**Finding the strain along [100] under uniaxial stress that gives MgZnO2 (P4/mmm) a chosen density**

For MgZnO2 (P4/mmm), the density is to be brought to 5.188 g/cm³ within 0.006 g/cm³ by choosing the strain along [100] under uniaxial stress. Runs use PBE+D3 in CP2K 2026.2. No setting other than -4.5, -3, -1.5 and 0 % can be run.

First run at -4.5 %: the result is 5.273 g/cm³.

-1.5 % is tried next because the value so far is too high and stretching a crystal usually lowers its density. The result is 5.190 g/cm³.

That is within the tolerance, so the search ends here.